Tuning the surface energy of TiVSi4 (Amm2) by thickness of a film with (010) faces

For TiVSi4 (Amm2), the surface energy depends on the thickness of a film with (010) faces. This search finds the thickness of a film with (010) faces that gives a surface energy of 1.99 J/m², within 0.01 J/m². The calculations are done with PET-OMAD-S in UPET. The available settings are limited to 3.5, 5.2, 6.9 and 8.6 Å.

The starting setting is 5.2 Å. The calculated value there is 2.10 J/m². The value is too high. One run is not enough to know which way to go. A second run at 3.5 Å provides this. It gives 2.16 J/m². The last step increased the distance to the target. The next setting, 6.9 Å, lies on the other side. The calculation gives 2.02 J/m². The last step went in the right direction but not far enough. The next run goes further, to 8.6 Å. It gives 1.99 J/m². The result is close enough to the target. The search finishes after four runs.